The aim was to find the pressure at which the minimum direct gap of HfTiO4 (P2_1/m) came to 2.896 eV, within 0.005 eV. The runs used PBE in VASP 6.6.1. Only a fixed set of settings was available for the simulations: 0, 1.5, 3 and 6 GPa.

The initial run was made at 0 GPa and gave 2.856 eV. The first run had used the setting at one end of the range, and its value came out too low. That left only settings on one side, so the next run used 1.5 GPa, which gave 2.876 eV. According to a linear estimate from the last two points, the target lay at about 3.0 GPa. The run at 3 GPa, the nearest setting, gave 2.899 eV. The value was within the tolerance of the target, which ended the search after three runs.